# A crystal of specified effective hole mass from crystals of three elements

The 10 crystals of three elements are searched for an effective hole mass of 0.660 mₑ, within 0.100 mₑ, by calculating one candidate at a time with revPBE in GPAW 26.7.0. The crystal structures were relaxed beforehand with PBEsol. The table lists the band gap of each candidate, as obtained in earlier calculations.

```
candidate,structure,band gap (eV)
Al3As2P,Imm2,1.482
HfSO,P2_13,2.911
Zn2CdS3,I-4m2,1.802
Mg2HgTe3,I-4m2,1.161
LaLuO3,P3m1,4.195
Mg3Te2Se,P-3m1,0.594
Sc3BiO6,R3,3.098
Cs2MnH6,Fm-3m,2.688
Ga7As3P4,Cm,1.366
AlInO3,R3c,2.554
```

Earlier results for crystals of three elements show that a larger band gap mostly goes with a larger effective hole mass. This guides the choice among the candidates.

First candidate: Mg2HgTe3, giving 0.288 mₑ. To bring the value up, Ga7As3P4 with a larger band gap (1.366 eV) is calculated next: 0.173 mₑ. With Ga7As3P4, the result moves away from the target despite its band gap. The search proceeds. Since the value is too low, the search moves to a larger band gap: Al3As2P (1.482 eV), giving 0.284 mₑ. The result is too low, so Zn2CdS3 follows, with a larger band gap of 1.802 eV. It yields 0.368 mₑ. A straight line through the last two points calls for a band gap of about 2.914 eV. HfSO, whose band gap is 2.911 eV, comes nearest and gives 0.607 mₑ. The result is within the tolerance, and this crystal is the one sought.